Matching a set effective electron mass: survey of crystals that contain magnesium

This memo sets out a search among 8 crystals that contain magnesium for an effective electron mass of 0.352 mₑ within 0.008 mₑ, calculating one candidate at a time with revPBE in SIESTA 5.4.2. The geometries used here are those obtained from an earlier relaxation with PBE.

The table below lists the minimum direct gap of every candidate, as obtained in earlier calculations.

| candidate | structure | minimum direct gap (eV) |
|---|---|---|
| MgCd5Se3S3 | P3m1 | 1.049 |
| MgZn5Se3S3 | P3m1 | 1.803 |
| MgZnSi2O6 | R3 | 4.645 |
| MgGeO3 | C2/c | 2.704 |
| Mg3ZnSe4 | Cmmm | 0.982 |
| MgZnGe2O6 | R3 | 2.956 |
| MgZnSn2O6 | R3 | 2.039 |
| MgHgC2O6 | R-3 | 3.147 |

In crystals that contain magnesium, earlier calculations show the effective electron mass tending to be larger when the minimum direct gap is larger. Candidates are chosen with this in mind.

1. Starting with MgZn5Se3S3, the effective electron mass comes out at 0.159 mₑ.
2. Next comes MgGeO3, chosen for its larger minimum direct gap of 2.704 eV because the last result was too low, and it yields 0.357 mₑ.

That matches the target of 0.352 mₑ, so this is the crystal being looked for.